The question is at what biaxial strain in the (001) plane the strain normal to the plane of SiGe (zinc blende) reaches 0.3 %, to within 0.1 %. It is answered by calculations with PBE in CP2K 2026.2. We can run at -1, -0.5, +0.5 and +1 % and at no other settings.

We begin at +0.5 %, which gives -0.4 %. Current result too low. Physically, a crystal that is stretched in a plane usually gets thinner across it. That points towards -0.5 %, which returns 0.4 %. That is within the tolerance of the target, so the search stops here after two runs.